### Locating the biaxial strain in the (0001) plane that gives Ti6Si2B (P-62m) a chosen density

Target: a density of 4.435 g/cm³ for Ti6Si2B (P-62m), within 0.006 g/cm³. The setting varied is biaxial strain in the (0001) plane, and each run uses PBE in SIESTA. No settings other than -0.8, 0, +0.8 and +1.6 % are available for calculation.

First run: 4.391 g/cm³ at +0.8 %. Because stretching a crystal usually lowers its density, a value that is too low points towards -0.8 %. That setting yields 4.471 g/cm³. From the last two runs, a linear estimate places the target at roughly -0.08 %. The run at 0 %, the nearest setting, yields 4.432 g/cm³. That meets the target of 4.435 g/cm³ within the tolerance, and the search stops after three runs.

Each run mentioned above appears in the following table, earliest first.

| strain (%) | density (g/cm³) |
|---|---|
| 0.8 | 4.391 |
| -0.8 | 4.471 |
| 0 | 4.432 |